Screening crystals that contain bismuth by their density

We are looking for a crystal among 10 crystals that contain bismuth whose density is 3.85 g/cm³ to within 0.20 g/cm³. The density is calculated for one candidate after another, using PET-MAD-S 1.6 in UPET 0.3.1. For each candidate we already know the mean atomic mass, as the following table shows.

```
candidate             mean atomic mass (u)
Li9BiSb2 (Immm)                       42.9
K2NaBiF6 (P4/mmm)                     42.4
KSnBi (P6_3mc)                       122.3
TlBiTe2 (R-3m)                       167.1
Sr2ZnBi2 (Ibam)                      131.7
Rb2AgBiCl6 (P4/mmm)                   70.0
InCu2Pd2SnBi2 (P3m1)                 123.9
BiF3 (ReO3 type)                      66.5
Ba2VBiN4 (P4mm)                       73.8
AlInBi2 (R3m)                        139.9
```

To choose among the candidates, we relied on a trend seen in earlier results for crystals that contain bismuth: a higher mean atomic mass mostly goes with a higher density.

Our first choice is Sr2ZnBi2, with a calculated density of 6.49 g/cm³.

That lies above the target, so we move to Ba2VBiN4, which has a lower mean atomic mass of 73.8 u. The calculation gives 6.91 g/cm³.

With Ba2VBiN4, the value went the wrong way, contrary to what the rule of thumb suggests. Evidently the mean atomic mass alone does not decide the outcome. We carry on. Since we are above the target, we look for a lower mean atomic mass. For Li9BiSb2 it is 42.9 u, and the result is 3.99 g/cm³.

This is the crystal we were looking for, so the search ends here after three runs.